Search over strain along [001] under uniaxial stress for a specified mean nearest-neighbour distance of Mg3BN3 (P4/mmm)

This memo sets out a search for the strain along [001] under uniaxial stress giving Mg3BN3 (P4/mmm) a mean nearest-neighbour distance of 1.756 Å within 0.001 Å, using HSE06 calculations in VASP 6.6.1. Runs are limited to 0, +0.5, +1 and +1.5 %, and no intermediate settings are available.

The first run, at +0.5 %, gives 1.752 Å. It is known that stretching a crystal usually moves its atoms apart. As the present value is too low, the next run uses +1.5 %, which returns 1.760 Å.

A straight line through the last two runs reaches the target at about +1.00 %. The nearest available setting is +1 %, which gives 1.756 Å. That lies within tolerance, and no further runs are needed.